Using PBE+D3(BJ) in VASP, I search for the strain along [010] under uniaxial stress at which the minimum direct gap of Ga3In5Te3Se5 (Cm) equals 0.157 eV, within 0.010 eV. For this question, I am limited to -3, -2, -1 and 0 %.

A run at -1 % comes first, and it yields 0.222 eV.
The value is too high. With only one run I cannot tell in which direction to move, so I try -2 % next and obtain 0.287 eV.
The linear estimate from the last two runs puts the target at about 0.0 %. The nearest setting I can use is 0 %, and there I get 0.157 eV.
At 0 % the value is 0.157 eV, which meets the target of 0.157 eV. This took three runs.